This section describes a search among 10 crystals of space group P3m1 that contain carbon for a volume per atom of 14.3 Å³ (tolerance 0.4 Å³). Candidates were calculated sequentially with r2SCAN+D3(BJ) in VASP 6.6.1.

For all candidates, the mean atomic mass is available beforehand, as listed below.

```
candidate	mean atomic mass (u)
Si2GeC	35.20
Ge11C	67.58
GeSn2C	80.52
GePb2C	124.76
Ge2PbC3	64.75
Si2PbC3	49.90
TaNbSb2C4	70.68
Si4PbC5	37.96
Si2GeC3	27.47
SiGe2C3	34.90
```

Earlier results for crystals of space group P3m1 that contain carbon show that those with a higher mean atomic mass mostly have a larger volume per atom, and this trend was used to guide the choice of candidates.

The calculation for SiGe2C3, the first candidate, gives 11.6 Å³. The result is under the target, so we moved to Si2PbC3, a crystal with a higher mean atomic mass (49.90 u). Its value is 12.8 Å³. From the last two results, a linear estimate gives a mean atomic mass of approximately 68.65 u. Among the candidates not yet calculated, Ge11C (67.58 u) is nearest, and its value is 21.0 Å³. A linear estimate from the two most recent results places the target near a mean atomic mass of 53.13 u. The nearest remaining candidate is Ge2PbC3, with 64.75 u, which yields 14.4 Å³. The search thus ends with this crystal, whose value agrees with the target of 14.3 Å³ within the tolerance.